Among 11 crystals that contain niobium, we seek a crystal whose formation energy equals -1.2688 eV/atom to within 0.1000 eV/atom. Candidates are calculated one after the other with r2SCAN, using VASP.

The mean atomic mass of each candidate is already known and is listed in the following table.

| candidate | mean atomic mass (u) |
|---|---|
| Ti2TaNbN4 (R3m) | 53.2 |
| TaNb5As6 (P-6m2) | 91.3 |
| Nb2GaInO8 (P2) | 41.5 |
| NbW3 (R-3m) | 161.1 |
| NbAlFe2 (Heusler) | 57.9 |
| Ta2NbP3 (P-3m1) | 91.3 |
| NaNbO3 (Cmcm) | 32.8 |
| NaLiNb2Se6 (Amm2) | 69.0 |
| NbPtIrMo5 (Pmm2) | 120.0 |
| Nb3S4 (P6_3/m) | 58.1 |
| NbAg2AsO6 (R32) | 48.0 |

Earlier results for crystals that contain niobium show that those with a higher mean atomic mass mostly have a higher formation energy. This guides the choice of the next candidate.

Starting with TaNb5As6, one obtains -0.7672 eV/atom. Too high a result calls for a lower mean atomic mass. The candidate NaLiNb2Se6, at 69.0 u, gives -0.8492 eV/atom. Since the value is too high, the search moves to a lower mean atomic mass and takes Ti2TaNbN4 (53.2 u), which yields -1.5338 eV/atom. A straight line through the last two results places the target at a mean atomic mass of about 59.3 u. Of the remaining candidates, Nb3S4 comes nearest (58.1 u), and it gives -1.3151 eV/atom. The crystal sought has thereby been found, after four runs in total.